**GaBP2 (R3m): adjusting biaxial strain in the (0001) plane to reach a target band gap**

Target: a band gap of 0.23 eV for GaBP2 (R3m), with a tolerance of 0.02 eV. The setting to vary is the biaxial strain in the (0001) plane, and the calculations use WC in FLEUR MaX-R8.1. The crystal structures had been relaxed with PBE before these calculations. The settings available for the runs are -1, 0, +1 and +2 %, and no others.

The first run, at +1 %, gives 0.51 eV. Since the value is too high and one run cannot tell the direction, we also run at +2 %. The result is 0.62 eV. Following a straight line through the two latest results, the target should lie near -1.5 %. The run at -1 %, the nearest setting, gives 0.24 eV. That result is close enough to the target of 0.23 eV, and we stop after three runs.